**Which thickness of a film with (10-10) faces gives AlSb (wurtzite) the electron affinity I wanted**

I searched for the thickness of a film with (10-10) faces at which the electron affinity of AlSb (wurtzite) comes to 3.828 eV, with a tolerance of 0.005 eV, running SCAN in VASP. I took the crystal structures from an earlier relaxation with PBEsol and did not relax them again. My runs are limited to 3.8, 7.5, 11.3 and 15.1 Å, with nothing in between.

My first run was at 3.8 Å, which gives 3.351 eV.

A run at one limit of the range gave a value that is too low. The search can only move inward from there. Next comes 11.3 Å, with a result of 3.843 eV.

The results at 3.8 Å and 11.3 Å are on either side of the target, so I picked 7.5 Å in between and got 3.831 eV.

That meets the target within the tolerance, after three runs.